For Cs2ZrI3Br3 (R3m), the biaxial strain in the (0001) plane is varied until the band gap is within 0.01 eV of 1.99 eV. The runs use WC in GPAW. The calculations use geometries relaxed earlier with r2SCAN. The available settings are limited to 0, +1, +2 and +3 %.

The initial run is at +2 %. It gives 2.03 eV. A second run at 0 % is needed to establish the direction, since the first value is too high. It gives 1.95 eV. The linear estimate from the last two runs is about +1.0 %. The closest setting that can be run is +1 %, and it gives 1.99 eV. The result lies close enough to the target of 1.99 eV, so no further run is needed.